This search asks which share of Se replaced by Te gives WSe2 (P6_3/mmc) a lattice parameter c of 13.141 Å, with a tolerance of 0.050 Å. The answer comes from a series of calculations with r2SCAN+rVV10 in the unnamed code. Only 0, 12.5, 62.5, 75 and 100 % are available as settings for the runs, and any answer must be chosen from among them.

We begin with a first run at 100 %, which gives 14.210 Å. Since the first run sat at the edge of the available settings and its value was too high, all remaining candidates lie on one side. Of these, 62.5 % comes next, and it gives 13.992 Å. The last step went in the right direction but not far enough, so we continue further to 0 %. This gives 13.149 Å. This is close enough to 13.141 Å to count as a match, so no further runs are needed. In total we made three runs.

The following table sums up each run discussed so far, starting with the earliest.

| share replaced (%) | c (Å) |
|---|---|
| 100 | 14.210 |
| 62.5 | 13.992 |
| 0 | 13.149 |